At which biaxial strain in the (10-10) plane does the volume per atom of CuAuGe2 (P-3m1) come to 17.35 Å³, within 0.02 Å³? Calculations with PET-MAD-S 1.6 in UPET are used to answer this. Runs are possible at -1, 0, +1 and +2 % only, so the answer has to be one of these settings.

With the setting at +1 %, the first result is 17.43 Å³. So far the result is too high, and because stretching a crystal usually gives it more volume, the search moves to -1 %. There the calculation gives 17.19 Å³. From a linear estimate through the last two runs, the target lies near +0.3 %, so the next run is at 0 %, the closest setting available. It gives 17.31 Å³. The search ends without a match. Settings 0 % and +1 % are neighbours and their results bracket 17.35 Å³, yet both fall outside the tolerance. Of the two, 0 % comes closest at 17.31 Å³. Linear interpolation puts the target at about +0.3 %.